We want the density of Hf2TiTe2Se4 (P3m1) to come to 7.081 g/cm³, within 0.010 g/cm³, and ask which biaxial strain in the (0001) plane achieves this. The answer comes from PBE+D3(BJ) calculations in GPAW. We can carry out runs at 0, +0.8, +1.6 and +2.4 % and at no other settings.

We begin at 0 % and obtain 7.342 g/cm³. So far the value is too high. Physics gives a clear hint here: stretching a crystal usually lowers its density. Following that hint, we move to +1.6 % and obtain 7.169 g/cm³.

The last two points, joined by a straight line, reach the target at about +2.41 %. At +2.4 %, the nearest setting, the result is 7.085 g/cm³. This result lies within the tolerance, which completes the search.